# Finding the pressure that gives LaScO3 (R-3c) a chosen volume per atom

The question here is at which pressure the volume per atom of LaScO3 (R-3c) reaches 12.742 Å³, within 0.020 Å³. We answer it with PBEsol calculations in SIESTA 5.4.2. The settings we can run are 0, 2, 4 and 6 GPa, and those are the only ones available to us.

First we try 0 GPa. The result is 13.030 Å³.

Here the physics tells us where to go: pressure lowers the volume per atom. Our value is too high, so we step to 2 GPa and get 12.876 Å³.

Putting a straight line through the last two results puts the target at roughly 3.7 GPa. The closest setting is 4 GPa, and there we get 12.735 Å³.

That is within the tolerance of the target, so the search ends here.